We searched for the biaxial strain in the (100) plane that brings the volume per atom of Fe2CoNiB4 (Pm) to 7.73 Å³ within 0.01 Å³, calculating each setting with MACE-MPA-0 in MACE 0.3.16. Calculations are available only at -1.5, -1, -0.5 and 0 %, so the answer is limited to these settings.

The first run, at 0 %, gives 7.82 Å³. Given that stretching a crystal usually gives it more volume, a value that is too high points toward -1 %, and the run there gave 7.73 Å³. This lies within the tolerance around the target of 7.73 Å³, so the search ends after two runs.